Adjusting the biaxial strain in the (010) plane until TiWO5 (Amm2) has the wanted density

At what biaxial strain in the (010) plane does TiWO5 (Amm2) reach a density of 5.460 g/cm³, to within 0.010 g/cm³? I run PBE calculations in VASP to answer that. I can run the calculations at -1.2, 0, +1.2 and +2.4 % and at no other settings.

My first run is at 0 %. It gives 5.564 g/cm³. At this point the result is too high, and stretching a crystal usually lowers its density. That points to +2.4 %, and the run there gives 5.372 g/cm³. From the last two runs, a linear estimate gives about +1.3 %. The nearest available setting is +1.2 %, and there I get 5.467 g/cm³. It falls within the tolerance, which ends the search after three runs.